I looked for the strain along [100] under uniaxial stress at which the density of Pt4Si3Ge (Pm) comes to 12.868 g/cm³, within 0.008 g/cm³, using PBEsol in VASP. We can only run the calculations at -2, -1, 0, +1 and +2 %.

I started at +2 %, which gives 12.704 g/cm³. The value so far is too low. Since stretching a crystal usually lowers its density, the next run was 0 %, which gave 12.784 g/cm³. A linear estimate through the last two runs gives about -2.1 %. -2 % is the nearest setting there, with 12.868 g/cm³. That is within the tolerance of the target, so the search ends here.